Aim: the biaxial strain in its plane that brings the work function of TiF3 (single layer) to 4.70 eV, within 0.01 eV. Method: PBEsol in GPAW 26.7.0. The set of settings I can compute is fixed to -1, 0, +1 and +2 %, and no other setting can be checked.

The first run, at 0 %, gives 4.65 eV. With the value below the target and only one run done, I probe at +2 %. The result is 4.60 eV. The last step went the wrong way, so I go to −1 %, on the other side. It gives 4.70 eV. With this the target is met, and I close the search after three runs.